Searching among crystals of space group I-42m that contain oxygen for a crystal with a prescribed lattice parameter c

We search 11 crystals of space group I-42m that contain oxygen for a crystal with a lattice parameter c of 7.473 Å, accepting deviations up to 0.100 Å. Each candidate is calculated separately with SevenNet-l3i5+D3(BJ) in SevenNet 0.13.0.

The following table lists the mean atomic mass of each candidate, which is already known.

```
candidate  mean atomic mass (u)
Zr3HfO8                      48
CaZr2PbO6                    53
YScAl2O6                     28
NaLaZr2O6                    44
Rb3TaO8                      47
NaLaHf2O6                    61
Cs3TaO8                      59
SrTi2PbO6                    49
CaTi2PbO6                    44
ZrHf2TiO8                    52
NaLaTi2O6                    35
```

Among crystals of space group I-42m that contain oxygen, a higher mean atomic mass has in earlier results mostly gone together with a larger lattice parameter c. The search uses this to decide which candidate to try. As the first candidate we take Zr3HfO8. Its lattice parameter c comes out at 10.464 Å. The result is above the target, so we continue with YScAl2O6, a candidate with a lower mean atomic mass (28 u), and obtain 7.351 Å. The result is below the target, so we continue with NaLaTi2O6, a candidate with a higher mean atomic mass (35 u), and obtain 7.829 Å. The search ends here without a match. Judging from the results so far and the rule that guided the selection, the sought crystal should have a mean atomic mass between 28 u and 35 u, yet none of the untried candidates falls within that interval. The closest result was that of YScAl2O6, with 7.351 Å.